Tuning the change in volume per atom of InN (wurtzite) by pressure

We want the pressure that brings the change in volume per atom of InN (wurtzite) to -10.635 %, give or take 0.400 %. Calculations with r2SCAN+D3(BJ), run in VASP, are used to find it. Runs can only be done at 5, 10, 15 and 20 GPa. Nothing in between is available.

We begin at 5 GPa, which gives -3.211 %. As the opening run used the end-most setting and the result was too high, the search can only go one way from here. 15 GPa gave -8.287 %. By a linear estimate the target sits at about 19.6 GPa, so the next run is at the nearest available setting, 20 GPa. Result: -10.370 %. This meets the target of -10.635 % to within the tolerance, and the search ends.

The runs above are tabulated here in the sequence they were done.

<table>
<tr><th>pressure (GPa)</th><th>change in volume (%)</th></tr>
<tr><td>5</td><td>-3.211</td></tr>
<tr><td>15</td><td>-8.287</td></tr>
<tr><td>20</td><td>-10.370</td></tr>
</table>